### Selection among films that contain aluminium by minimum direct gap

Which of 13 films that contain aluminium has a minimum direct gap of 2.122 eV within 0.090 eV? Candidates are calculated one at a time with PBEsol in VASP.

Mean nearest-neighbour distance for each candidate, from earlier calculations:

```
candidate            crystal structure    film  mean nearest-neighbour distance (Å)
AlB4As5(11-20)                     R3m   7.0 Å                               2.0703
LiAlO2(001)                   P4_12_12  14.1 Å                               1.7787
Al3GaBiAs3(11-20)                  R3m  10.3 Å                               2.4833
AlInP2(110)                      I-42d   8.0 Å                               2.3877
MgAlGaO4(11-20)                    R3m   4.7 Å                               1.8280
AlN(110)                   zinc blende  10.8 Å                               1.8553
AlAuS3(010)                         Cc  16.9 Å                               2.2869
AlGaO3(11-20)                      R3m   6.2 Å                               1.8285
Al3Ga2AsP4(11-20)                  R3m   5.8 Å                               2.3498
AlB3N4(11-20)                     P3m1   6.7 Å                               1.5450
Al2GaP3(11-20)                    P3m1   7.7 Å                               2.3327
Al3Ga2Sb2As3(11-20)                R3m   4.2 Å                               2.4710
AlSb(110)                  zinc blende  15.2 Å                               2.6605
```

For films that contain aluminium, earlier results show that those with a larger mean nearest-neighbour distance mostly have a smaller minimum direct gap. The next candidate is chosen on this basis.

Starting with LiAlO2(001), the calculated minimum direct gap is 3.874 eV. Since the value exceeds the target, Al3Ga2AsP4(11-20) is chosen next for its larger mean nearest-neighbour distance of 2.3498 Å. Result: 0.364 eV. A straight line through the last two results places the target at a mean nearest-neighbour distance of about 2.0638 Å. Of the remaining candidates, AlB4As5(11-20) is nearest, at 2.0703 Å, and gives 0.769 eV. Since the value falls short of the target, MgAlGaO4(11-20) is chosen next for its smaller mean nearest-neighbour distance of 1.8280 Å. Result: 2.799 eV. From a straight line through the two latest results, the target corresponds to a mean nearest-neighbour distance of about 1.9088 Å. The next candidate is AlN(110), at 1.8553 Å, with a result of 2.665 eV. The mean nearest-neighbour distance window set by the results and the search rule, 1.8553 Å to 2.0703 Å, contains no untried candidate, so the search ends without a match. The closest result was for AlN(110), which gave 2.665 eV.